I want the biaxial strain in the (0001) plane at which W2Mo2Se5S3 (P3m1) has a strain normal to the plane of 0.21 %, to within 0.04 %. To find it, I run GFN1-xTB calculations in tblite 0.8.0. For the calculations, I am limited to -1.5, -0.75, +0.75 and +1.5 %.

At +0.75 % I obtain -0.19 %. The result is too low. I know that a crystal that is stretched in a plane usually gets thinner across it, so the next setting is -1.5 %. It gives 0.38 %. I draw a straight line through the last two results. It meets the target near -0.83 %, so I run at -0.75 %, the closest setting, and get 0.19 %. This satisfies the tolerance, so no further run is needed.